In search of the right biaxial strain in the (100) plane: the density of MgZn4O5 (I-4m2)

At which biaxial strain in the (100) plane does the density of MgZn4O5 (I-4m2) come to 4.95 g/cm³, within 0.02 g/cm³? I tried to answer this with PBE calculations in VASP. The settings available to me were limited to -4.5, -3, -1.5 and 0 %.

I started at 0 % and got 4.92 g/cm³.

So far the value was too low. It is well established that stretching a crystal usually lowers its density, so the next setting to try was -3 %, and it gave 5.08 g/cm³.

Since -3 % and 0 % bracket the target, the next run is at -1.5 %, in between. It gives 5.00 g/cm³.

Neither -1.5 % nor 0 % comes close enough, even though these neighbouring settings bracket the target of 4.95 g/cm³. Of the two, 0 % gets nearer, with 4.92 g/cm³. Drawing a straight line between their results, I estimate the target would be reached at about -0.6 %.